**Finding the share of Sc replaced by In at which ScN (rock salt) reaches the wanted density**

Goal: the share of Sc replaced by In at which the density of ScN (rock salt) reaches 4.36 g/cm³, within 0.20 g/cm³. Calculations with r2SCAN in the unnamed code answer this. Runs are possible only at 0, 25, 50, 75 and 100 %.

Run 1 at 25 % gives 5.41 g/cm³.
Too high. One point gives no direction, so the second run is at 50 %, giving 6.47 g/cm³.
A linear estimate from the last two runs puts the target near 0 %. We run at 0 %, the closest available setting, and get 4.30 g/cm³.
The target, 4.36 g/cm³, is met within tolerance. Search complete.

Summary of all runs so far, in the order they were made:

<table>
<tr><th>share replaced (%)</th><th>density (g/cm³)</th></tr>
<tr><td>25</td><td>5.41</td></tr>
<tr><td>50</td><td>6.47</td></tr>
<tr><td>0</td><td>4.30</td></tr>
</table>